The search is for one of 16 crystals of three elements with an elastic constant C44 of 31 GPa, give or take 2 GPa. Each candidate is calculated in turn with PBE+D4 in CP2K 2026.2.

The table below collects the formation energy of each candidate, taken from earlier calculations.

| candidate | structure | formation energy (eV/atom) |
|---|---|---|
| In3AsP2 | I-4m2 | -0.190 |
| ZnHgS2 | P-4m2 | -0.573 |
| GaInS2 | P-6m2 | -0.667 |
| K3SbTe4 | I-43m | -0.587 |
| Al2SeS | P-6m2 | -0.815 |
| Al3AsP2 | I-4m2 | -0.548 |
| GaBP2 | R3m | -0.197 |
| Al4BiSb3 | P-4m2 | -0.034 |
| InSbSe3 | R3m | -0.393 |
| BiSbSe3 | R3m | -0.309 |
| Al2SbAs | P-4m2 | -0.237 |
| La2Se2S | P-6m2 | -1.793 |
| GaInSe2 | P-6m2 | -0.505 |
| Al3SbAs2 | I-4m2 | -0.278 |
| In2SeS | P-6m2 | -0.563 |
| KBiO2 | R-3m | -1.356 |

Past results for crystals of three elements point the way, since a higher formation energy in these crystals has mostly come with a higher elastic constant C44.

First up is GaInSe2, and its elastic constant C44 is 12 GPa. The value lies below the target. A crystal with a higher formation energy should help, so Al4BiSb3 (-0.034 eV/atom) is next, giving 37 GPa. A linear estimate from the last two results points to a formation energy near -0.147 eV/atom. Of those still untested, In3AsP2 is closest at -0.190 eV/atom, and it comes out at 39 GPa. The result for In3AsP2 moved away from the target, against the rule of thumb, so the formation energy is not all that counts. The search goes on. Since the result is above the target, a crystal with a lower formation energy comes next. InSbSe3, at -0.393 eV/atom, gives 14 GPa. A straight line through the last two results puts the target at a formation energy of about -0.255 eV/atom. Of the crystals left, Al2SbAs comes closest, at -0.237 eV/atom, and it gives 45 GPa. The linear estimate from the last two results is a formation energy of about -0.307 eV/atom. That makes BiSbSe3, with -0.309 eV/atom, the nearest remaining match, and it gives 32 GPa. That settles it: this crystal is the one we were after.